This section searches 9 crystals that contain arsenic for a maximum zone-centre phonon frequency without LO shift of 739.5 cm⁻¹ ± 20.0 cm⁻¹. Calculations use LDA in VASP, one candidate at a time.

The mean nearest-neighbour distance of each candidate is known from earlier calculations:

| candidate | structure | mean nearest-neighbour distance (Å) |
|---|---|---|
| Ga4AsP3 | Amm2 | 2.3466 |
| Ga2InAs2N | P3m1 | 2.2363 |
| InBAsN | P-6m2 | 1.9921 |
| Al2Ga2InAs5 | R3m | 2.4501 |
| CdHgAsI | R3m | 2.6433 |
| Al6As5N | P3m1 | 2.2987 |
| Al3AsP2 | Imm2 | 2.3693 |
| AlGaSbAs | P3m1 | 2.4896 |
| GaNiAs | half-Heusler | 2.4331 |

The choice of the next candidate follows a trend seen in earlier results for crystals that contain arsenic: a larger mean nearest-neighbour distance mostly comes with a lower maximum zone-centre phonon frequency without LO shift.

For Ga2InAs2N, the first candidate, the calculation gives 578.2 cm⁻¹. The result falls short of the target. The next choice, InBAsN, has a smaller mean nearest-neighbour distance of 1.9921 Å and gives 744.6 cm⁻¹. Search complete: this crystal meets 739.5 cm⁻¹.